Identifying a crystal with a specified Fermi velocity among crystals of the Cu3Au type

Calculations with LDA in GPAW were used to find which of 8 crystals of the Cu3Au type has a Fermi velocity of 12.697 ×10⁵ m/s, within 0.300 ×10⁵ m/s. We calculated one candidate at a time. Earlier calculations provide the volume per atom for every candidate. These values are given in the following table.

\begin{tabular}{lr}
\hline
candidate & volume per atom (Å³) \\
\hline
TiPt3 & 14.49 \\
TiNi3 & 10.91 \\
CdAg3 & 16.63 \\
TiRh3 & 13.46 \\
TaIr3 & 14.34 \\
Ag3Au & 16.19 \\
TiPd3 & 14.08 \\
NbW3 & 16.09 \\
\hline
\end{tabular}

Among crystals of the Cu3Au type, a larger volume per atom mostly goes with a higher Fermi velocity, according to earlier results. We use this to guide the search.

1. We started with TiNi3, which gave 2.007 ×10⁵ m/s.
2. To raise the result, the next candidate needed a larger volume per atom. NbW3, with 16.09 Å³, gave 3.654 ×10⁵ m/s.
3. With the result below the target, we turned to CdAg3, whose volume per atom of 16.63 Å³ is larger. It yielded 12.776 ×10⁵ m/s.

It is therefore the crystal that was looked for. The search required three runs.